## Finding the share of N replaced by P at which AlBN2 (P3m1) has the desired density

The task is to find the share of N replaced by P that gives AlBN2 (P3m1) a density of 3.12 g/cm³ within 0.04 g/cm³. Each run is a PET-OMat-S calculation in UPET. We can run the calculations at 0, 25, 50, 75 and 100 % and at no other setting.

Starting at 100 %, the result is 2.56 g/cm³.

The first result, taken at the outermost setting, was under the target. The search can only move one way from there, so 50 % followed, giving 2.95 g/cm³.

The straight line through the two most recent points crosses the target at about 28 %. Running at 25 %, the nearest option, gives 3.10 g/cm³.

That result is within the tolerance of the target, which ends the search.